This search goes through 11 crystals that contain sulfur until one reaches a minimum direct gap of 1.710 eV within 0.050 eV. Calculations use PBEsol+D3 in GPAW 26.7.0, one candidate at a time.

The mean atomic mass is available for each candidate beforehand:

| candidate | structure | mean atomic mass (u) |
|---|---|---|
| Al2CdS4 | spinel | 42.1 |
| GaBiS3 | R3c | 75.0 |
| Al2HgS4 | spinel | 54.7 |
| Na3SbS4 | I-43m | 39.9 |
| ZnS | zinc blende | 48.7 |
| SnS2 | CdI2 type | 60.9 |
| Al2SeS | P-3m1 | 41.2 |
| Na3AsS4 | I-43m | 34.0 |
| Cd2SeS | P-6m2 | 84.0 |
| GaS | R-3m | 50.9 |
| Al2SeS | R3m | 41.2 |

In earlier results for crystals that contain sulfur, the minimum direct gap is mostly smaller where the mean atomic mass is higher. The search relies on this within these crystals.

1. We start with Na3SbS4. Its minimum direct gap comes out as 1.869 eV.
2. Too high. The next candidate, Al2CdS4, has a higher mean atomic mass of 42.1 u and gives 2.499 eV.
3. This runs against the rule of thumb. The result for Al2CdS4 lies further from the target, so the mean atomic mass does not tell the whole story. Since the value is too high, we choose SnS2, whose mean atomic mass is higher at 60.9 u. The result is 1.679 eV.

With this result, the sought crystal is found and the search is complete.